For Zr2Hf2C3N (R-3m), I'm looking for the biaxial strain in the (0001) plane that gives a density of 9.743 g/cm³ ± 0.010 g/cm³, using r2SCAN in VASP 6.6.1. Calculations were possible at -1, -0.5, 0, +0.5 and +1 %, and at no other settings.

Starting at +1 % gives 9.601 g/cm³. Stretching a crystal usually lowers its density. Given that the value is too low, +0.5 % is the sensible next setting, and it gives 9.673 g/cm³.

Drawing a straight line through the last two results puts the target near +0.01 %. I ran the nearest setting, 0 %, and got 9.744 g/cm³. That is within the tolerance, so the search stops here.